Adjusting share of Pb replaced by Cd to reach a target density in Pb2SeS (P4/mmm)

At which share of Pb replaced by Cd does the density of Pb2SeS (P4/mmm) reach 6.63 g/cm³, within 0.07 g/cm³? Calculations with PBEsol in VASP 6.6.1 answer the question. Calculations are available only at 0, 25, 50, 75 and 100 %.

The first run, at 25 %, gives 7.74 g/cm³. The value is too high, and a single run does not tell which direction to take, so a second run follows at 50 %, giving 7.38 g/cm³. That moved toward the target without reaching it. The next run goes further, to 75 %, and gives 7.06 g/cm³. The direction was right, but the step was too short. A run at 100 %, further along, gives 6.61 g/cm³. That is close enough to the target of 6.63 g/cm³, and the search stops here. By interpolation between the runs, the setting for exactly 6.63 g/cm³ is about 98.9 %.